Finding a target shear modulus among crystals that contain aluminium

The goal is to find, among 15 crystals that contain aluminium, one with a shear modulus of 20.7 GPa ± 3.0 GPa. Each candidate is calculated with PET-OMat-S in UPET. Known values of mean nearest-neighbour distance from earlier calculations are collected here for all candidates.

| candidate | mean nearest-neighbour distance (Å) |
|---|---|
| AlCuAg (half-Heusler) | 2.563 |
| Li2AlGaO4 (Pmn2_1) | 1.845 |
| Nb6AlIn (Pm-3) | 2.646 |
| Al5As2P3 (R3m) | 2.402 |
| Al2AsP (R3m) | 2.410 |
| Al2PdO4 (spinel) | 1.977 |
| NbAlRhRu (P4mm) | 2.638 |
| Cs3NbAl2Si3 (P-62m) | 3.005 |
| TiCrAlC (P-3m1) | 2.195 |
| Al9CuAg2 (P4/mmm) | 2.806 |
| Al6Co2Ni (P-31m) | 2.460 |
| AlGaInP3 (P3m1) | 2.425 |
| AlGa2Sb3 (P3m1) | 2.691 |
| Al2GaIn4B3Sb10 (C2) | 2.504 |
| Al3GaIn2SbAs5 (Cm) | 2.530 |

For crystals that contain aluminium, earlier results link a larger mean nearest-neighbour distance to a lower shear modulus in most cases. This trend guides which candidate is tried next.

For Al2PdO4, the first candidate, the calculated shear modulus is 50.2 GPa. Too high. The next candidate, Al5As2P3, has a larger mean nearest-neighbour distance of 2.402 Å and gives 43.4 GPa. Since the value is too high, we choose NbAlRhRu, whose mean nearest-neighbour distance is larger at 2.638 Å. The result is 72.3 GPa. For NbAlRhRu, the result moved the wrong way. The mean nearest-neighbour distance is evidently not the only factor. Since the value is too high, we choose Cs3NbAl2Si3, whose mean nearest-neighbour distance is larger at 3.005 Å. The result is 14.3 GPa. That is too low, so a crystal with a smaller mean nearest-neighbour distance comes next: Al9CuAg2, with a mean nearest-neighbour distance of 2.806 Å. It gives 7.0 GPa. Al9CuAg2 goes against the rule of thumb: its result is further from the target, so other factors besides the mean nearest-neighbour distance matter. Since the value is too low, we choose Nb6AlIn, whose mean nearest-neighbour distance is smaller at 2.646 Å. The result is 18.8 GPa. The search therefore ends here, with this crystal as the one sought.